Our task is to find the strain along [001] under uniaxial stress that brings the volume per atom of BeBr2 (Ibam) to 26.129 Å³, within 0.020 Å³. Each trial is a calculation with PBE+D3(BJ), run in VASP 6.6.1. The choice is restricted. Runs are possible at -3.6, -2.4, -1.2 and 0 %, and not at values in between.

We start at 0 %. The result is 26.291 Å³.

Here the result is too high. Since stretching a crystal usually gives it more volume, we can tell where to look rather than guess. The next run uses -2.4 %, and it yields 25.951 Å³.

Following the straight line through the last two runs leads to about -1.1 %. So the next run is at -1.2 %, which yields 26.117 Å³.

This meets the target of 26.129 Å³ within the tolerance. The search took three runs.

Here are all the runs from this text, set out in order. The first row is the first run made.

```
strain (%)  volume per atom (Å³)
0                         26.291
-2.4                      25.951
-1.2                      26.117
```